## Finding a target minimum direct gap among crystals that contain silicon

We search 12 crystals that contain silicon for a minimum direct gap of 1.395 eV, within 0.100 eV. Each candidate is calculated in turn with PBEsol in GPAW. The crystal structures had been relaxed with PBE before these calculations. The mean atomic mass of each candidate is already known. The table lists it.

```
candidate   structure  mean atomic mass (u)
Zn2SiO4         I-42d                  31.8
Cd2SiO4         I-42d                  45.3
HfSiGe2O8        Pmmm                  40.0
Si5P6O25          R-3                  20.2
SiPbC2          P-4m2                  64.8
SiGeCO6            P2                  23.2
Ga2In2SiO8       C2/m                  40.4
YAlSi2O7           C2                  25.8
Ge2SiN4            Pm                  32.8
Lu2Si2O7         C2/m                  47.1
TiSi2C3        P6_3mc                  23.3
Si3Sn             R3m                  50.7
```

Among crystals that contain silicon, earlier results link a higher mean atomic mass to a smaller minimum direct gap in most cases. This guides the search.

1. The search begins with Si3Sn, which gives a minimum direct gap of 0.282 eV.
2. The result is too low. We turn to a lower mean atomic mass and choose Ga2In2SiO8 (40.4 u). It yields 1.531 eV.
3. This lies above the target. We therefore try Cd2SiO4, whose mean atomic mass is higher, at 45.3 u. Its result is 1.492 eV.

The crystal matches the target within the tolerance. The search ends.